The aim was to find the share of Sc replaced by In at which the lattice parameter b of MgSc6HfO12 (C2) reached 9.4131 Å, within 0.0090 Å. This was determined by calculations with PBE in VASP 6.6.1. No settings other than 0, 33.3, 50, 83.3 and 100 % could be used for the runs.

Starting at 33.3 %, the calculation gave a value of 9.2252 Å.

The result fell short of the target. With only one run, the direction of change was not yet known, so a further run was made at 83.3 %, which gave 9.3859 Å.

Continuing in the same direction, the next calculation was carried out at 100 % and gave 9.4086 Å.

This value satisfied the tolerance set for the target, and the search finished after three runs in total.